Which share of Pd replaced by Pt gives Pd2Ge (P-62m) a mean nearest-neighbour distance of 2.4984 Å, to within 0.0010 Å? Calculations with LDA in VASP are used to find out. Consider only 0, 16.7, 66.7, 83.3 and 100 %, since runs at any other setting are not possible here.

The first run, at 100 %, gives 2.4720 Å. At the outermost setting the value is too low. The remaining candidates all lie on one side, and the next is 66.7 %. This run gives 2.4873 Å.

The change was in the right direction but insufficient. Continuing to 0 % gives 2.4980 Å. The result is within the tolerance of the target value, so no further run is needed. The search took three runs.